The aim is to determine the share of As replaced by P for which Al4SbAs3 (Pmm2) attains a lattice parameter a of 4.102 Å, within a tolerance of 0.006 Å. The calculations are carried out in VASP 6.6.1 with PBE. Calculations are available only at the following settings: 0, 33.3, 66.7 and 100 %.

The search begins at 100 %, where the result is 4.015 Å. At the extreme setting used first, the value was too low. This leaves only the settings on one side to be tried. The run at 66.7 % gives 4.057 Å. A straight line through the last two runs reaches the target at about 31 %. The nearest available setting is 33.3 %, which gives 4.099 Å. This meets the target: at 33.3 % the value is 4.099 Å, after three runs in total.

The runs described above are listed below in the order in which they were carried out.

```
share replaced (%)  a (Å)
100                 4.015
66.7                4.057
33.3                4.099
```